Tuning the mean nearest-neighbour distance of SiC (zinc blende) through the share of C replaced by Ge

Our question concerns SiC (zinc blende): what share of C replaced by Ge brings its mean nearest-neighbour distance to 2.39 Å, give or take 0.03 Å? To find out, we run TM calculations in VASP 6.6.1. The calculations in this exercise can only be run at the following settings: 0, 25, 50, 75 and 100 %.

A first run at 25 % gives a value of 1.99 Å. That is below the target, but one point is not enough to know in which direction to move. A second run at 0 % gives 1.88 Å. Since the last step made things worse, we turn around and go to 50 %, obtaining 2.06 Å. We are closer now, but not yet there, so we continue in the same direction to 75 % and obtain 2.14 Å. Since the last step helped but fell short, we take a further step to 100 %. The result is 2.39 Å. This lies within the tolerance of the target, so the search ends here.